Finding the share of Sb replaced by P at which GaSb (zinc blende) reached a chosen volume per atom

Our goal was a volume per atom of 28.29 Å³, within 0.40 Å³, for GaSb (zinc blende). The question was which share of Sb replaced by P gave this, and we found out by calculation with PET-OMAD-S in UPET. We restricted ourselves to 0, 25, 50, 75 and 100 %, because no calculations could be carried out at any other setting.

At 50 %, the first calculation gave 24.01 Å³. That was too low. To learn which way the value changed, we ran a second calculation at 75 %, which gave 22.01 Å³. The last step went the wrong way, so we moved to the other side, to 0 %. It gave 28.51 Å³. That was close enough, and the search ended here. Interpolating between the runs, we estimated that exactly 28.29 Å³ would be reached at about 2.4 %.

The runs described so far are gathered in the following table, in the order in which they were done.

```
share replaced (%)  volume per atom (Å³)
50                                 24.01
75                                 22.01
0                                  28.51
```